Aim: find the strain along [100] under uniaxial stress at which the density of Sn2SeS3 (Imm2) reaches 4.82 g/cm³, within 0.01 g/cm³. Calculations with PET-OMAD-S in UPET answer this. Calculations can be done at -2.4, -1.2, 0, +1.2 and +2.4 % and at no other setting.

Start at −1.2 %. The run gives 4.85 g/cm³. Result so far: too high. From physics, stretching a crystal usually lowers its density. The search therefore continues with +1.2 %, which gives 4.79 g/cm³.

Drawing a straight line through the last two results points to about 0.0 %. The next run is at 0 %, the nearest possible. It gives 4.82 g/cm³. The result is close enough to the target. No further run is needed.